Using VASP at the PBE level, we search for the biaxial strain in the (0001) plane at which the volume per atom of GaN (wurtzite) equals 12.202 Å³ within 0.030 Å³. Calculations could be carried out only at 0, +1.2, +2.4 and +3.6 %.

We begin at 0 %, which gives 11.765 Å³. The value obtained so far is too low. Since stretching a crystal usually gives it more volume, the next run used +1.2 %, which gave 11.986 Å³. A linear estimate based on the last two runs places the target near +2.4 %. The closest available setting is +2.4 %, which yields 12.208 Å³. This falls within the tolerance, and the search is accordingly concluded.